### Search over biaxial strain in its plane for the wanted film height of GeBi2Te4 (single layer)

For GeBi2Te4 (single layer), we are looking for the biaxial strain in its plane that gives a film height of 10.60 Å within 0.02 Å. Each run is a PBEsol calculation in the unnamed code. Only 0, +1, +2 and +3 % are open to us as settings for the runs.

At 0 %, the starting point, the result is 10.93 Å. A value that is too high from the very end of the range narrows things down to one side. Our next run therefore used +2 %, and it returned 10.71 Å. A linear estimate from the last two runs points to about +3.0 %. The nearest available setting is +3 %, and it gives 10.61 Å. This meets the target: +3 % gives 10.61 Å, after three runs.